We want the thickness of a film with (10-10) faces at which GaAs (wurtzite) has an electron affinity of 4.05 eV, give or take 0.02 eV. I used PBE in GPAW to find it. The settings available to me are 7, 10.5, 14 and 17.5 Å, and nothing in between.

I started at 7 Å. That gives 3.90 eV. My first run sat at the very end of the available settings. Its value came out too low. So the search can only move in one direction. I ran 14 Å next. The result is 4.20 eV. Since the target falls between 7 Å and 14 Å, I tried 10.5 Å. That gives 4.06 eV. That is close enough to the target of 4.05 eV, and I stopped there.

Below are all the runs I just described, in the order they were made.

| thickness (Å) | electron affinity (eV) |
|---|---|
| 7 | 3.90 |
| 14 | 4.20 |
| 10.5 | 4.06 |